The aim is to find, among 15 crystals that contain dysprosium, a crystal with a net spin moment per atom outside the frozen 4f shells of 0.938 μB within 0.070 μB. Candidates are calculated one after another with PBE+U in VASP 6.6.1. Below, the volume per atom of each candidate is given as found in earlier calculations.

```
candidate             volume per atom (Å³)
GdDy2Tl5 (Cmcm)                      27.46
DyFe3B4O12 (R32)                     10.23
GdDyNi2 (Pm)                         20.23
SrDyMn4O7 (C2)                       14.30
Dy2Mn2O7 (Fd-3m)                     11.45
DyMn4Cu3O12 (Im-3)                   10.19
EuDyOsB2 (Pnma)                      19.39
GdDyPt (Pnma)                        25.73
EuDyNi2Pb (P4_2/mnm)                 21.74
DyZn3Cr4O12 (Im-3)                   10.24
DyYMn2O6 (P3)                        12.88
EuDy2Ge4 (Cmcm)                      23.39
Dy2MnSbO7 (Imma)                     12.51
DyVTlO4 (P4/nmm)                     14.97
DyMnO3 (P6_3cm)                      12.90
```

For crystals that contain dysprosium, earlier results suggest that the volume per atom and the net spin moment per atom outside the frozen 4f shells tend to rise together. Candidates with a larger volume per atom are therefore expected to have a larger net spin moment per atom outside the frozen 4f shells.

First in line is EuDyOsB2, with a calculated value of 0.000 μB.

The value falls short of the target, so the next choice is GdDy2Tl5, whose volume per atom is larger at 27.46 Å³. Its result is 0.926 μB.

This crystal meets the target within the tolerance, which ends the search after two runs.